**Matching a target mean nearest-neighbour distance within a set of crystals that contain tantalum**

Goal: a mean nearest-neighbour distance of 2.54 Å, within 0.03 Å. Candidates: 11 crystals that contain tantalum. Method: PBE in CP2K, one candidate per run.

We already have the mean atomic mass for all candidates. They are listed here.

| candidate | structure | mean atomic mass (u) |
|---|---|---|
| ZrTiTaV | Pmm2 | 92.75 |
| Ta2Cd2O7 | Fd-3m | 63.52 |
| TaAlCoRh | P4mm | 92.44 |
| TaMo2 | Fmmm | 124.28 |
| NaTaO3 | Amm2 | 50.39 |
| TiTaSiGe | Pmmm | 82.38 |
| TiTaN2 | P-6 | 64.21 |
| TaNb3N4 | Pm | 64.46 |
| TiTaCoRu | P4mm | 97.20 |
| TaNbMoC2 | R3m | 78.77 |
| TiTaSiGe | Pm | 82.38 |

In crystals that contain tantalum, mean atomic mass and mean nearest-neighbour distance mostly rise together: a higher mean atomic mass goes with a larger mean nearest-neighbour distance. Earlier results show this, and we use it here.

First candidate: TaMo2. Result: 2.72 Å. Too high. We move to a lower mean atomic mass and pick ZrTiTaV, whose mean atomic mass is 92.75 u. This gives 2.80 Å. The result for ZrTiTaV moved away from the target. This goes against the rule of thumb. So mean atomic mass is not all that counts. The search goes on. Since the result is too high, we choose a crystal with a lower mean atomic mass. This is TaNbMoC2, at 78.77 u. Its result is 2.16 Å. Since the result is too low, we choose a crystal with a higher mean atomic mass. This is TaAlCoRh, at 92.44 u. Its result is 2.56 Å. This crystal meets the target of 2.54 Å. The search ends after four runs.